The 15 candidates are crystals that contain silver, and the aim is an effective electron mass of 0.374 mₑ within 0.020 mₑ. Calculations use r2SCAN in VASP, one candidate per run.

Known band gap of the candidates, from previous calculations:

```
candidate            band gap (eV)
K2AgSbS4 (Fddd)              1.944
Mg2InAgSe4 (I-42m)           1.690
AlIn3Ag4Te8 (C2)             0.766
Zn2GaAgS4 (Pmn2_1)           2.173
ScAg3Cl4F2 (I4/mmm)          3.030
Mg4Ga2Ag2Se3S5 (P1)          2.371
Na4Ag5P3 (P-1)               0.557
Ag6AsPSe8 (Pm)               0.491
MgCuAgSiS4 (I-4)             1.939
Ag3AsSe4 (Pmn2_1)            0.317
AlAgHg2Te4 (I-42m)           0.498
Rb2AgBiCl6 (Fm-3m)           2.144
Ag4Br3Cl (P-43m)             1.512
NaAgCO3 (P6_3/mmc)           1.469
CdAgHCO3 (P-6m2)             2.253
```

The choice was guided by earlier results for crystals that contain silver: where the band gap is larger, the effective electron mass is mostly larger as well. AlAgHg2Te4 is calculated first. Its effective electron mass comes out as 0.051 mₑ. The value lies below the target. A larger band gap is therefore sought, and CdAgHCO3, at 2.253 eV, gives 0.380 mₑ. With this, a crystal matching the target of 0.374 mₑ is identified. The search ends here.